The question was which of 10 crystals of space group P-3m1 reaches a transverse speed of sound of 4.945 km/s within 0.090 km/s, and we answered it by calculating one candidate at a time with PET-OMAD-S in UPET.

For each candidate the mean atomic mass was known beforehand, as the table shows.

```json
[
  {"candidate": "SrAl2C2", "mean atomic mass (u)": 33.1},
  {"candidate": "YIn2N3", "mean atomic mass (u)": 60.1},
  {"candidate": "BaMg2Bi2", "mean atomic mass (u)": 120.8},
  {"candidate": "Al2Ru3Si", "mean atomic mass (u)": 64.2},
  {"candidate": "Bi2SO2", "mean atomic mass (u)": 96.4},
  {"candidate": "ReW2O9", "mean atomic mass (u)": 58.2},
  {"candidate": "ZrNbN2", "mean atomic mass (u)": 53.0},
  {"candidate": "CaCd2P2", "mean atomic mass (u)": 65.4},
  {"candidate": "ZnBe2Cu3", "mean atomic mass (u)": 45.7},
  {"candidate": "KAu3Se2", "mean atomic mass (u)": 131.3}
]
```

Among crystals of space group P-3m1, a higher mean atomic mass has mostly gone with a lower transverse speed of sound in earlier results, and this guides which candidate to try.

We started with YIn2N3, which gives 3.394 km/s. Too low, so a lower mean atomic mass was needed next. SrAl2C2, with a mean atomic mass of 33.1 u, yields 4.938 km/s. With this the target of 4.945 km/s is met within the tolerance, and this crystal is the answer.